Finding a suitable density among crystals that contain scandium

This page records a search among 14 crystals that contain scandium for a density of 3.95 g/cm³ (tolerance 0.20 g/cm³). Each candidate was calculated individually with PBE as implemented in VASP. The table below lists the mean atomic mass of each candidate, which is already known.

```
candidate	mean atomic mass (u)
La3Sc2InN6 (P3m1)	58.8
ScTaPb2O6 (Pmm2)	73.6
Sc2GaInO6 (R3)	37.0
ScTiO3 (R-3c)	28.2
LaY2ScO6 (Cm)	45.8
Li2ScTaCo4 (R-3m)	59.4
ScV2BrN2 (P-6m2)	42.5
Sc3BBi (Pm-3m)	70.9
Sc2O3 (P6/mmm)	27.6
Sc2TaNbO8 (Pmma)	41.0
Sc4Al2InN7 (I4mm)	31.9
ScVH2 (Pmmm)	24.5
LiScMn2O4 (P4/mmm)	28.2
SrLaScO4 (I4mm)	47.9
```

Among crystals that contain scandium, a higher mean atomic mass has in earlier results mostly gone together with a higher density, and the search makes use of this. The search begins with Sc3BBi, which gives 5.71 g/cm³. The next candidate is LaY2ScO6, selected for its lower mean atomic mass of 45.8 u, since the previous value was too high. Its result is 5.35 g/cm³. The value lies above the target. Sc4Al2InN7, whose mean atomic mass is lower at 31.9 u, is therefore calculated next and gives 4.80 g/cm³. To lower the result, a candidate with a lower mean atomic mass is needed. ScVH2, at 24.5 u, gives 3.90 g/cm³. This crystal meets the target within the tolerance and is the one sought.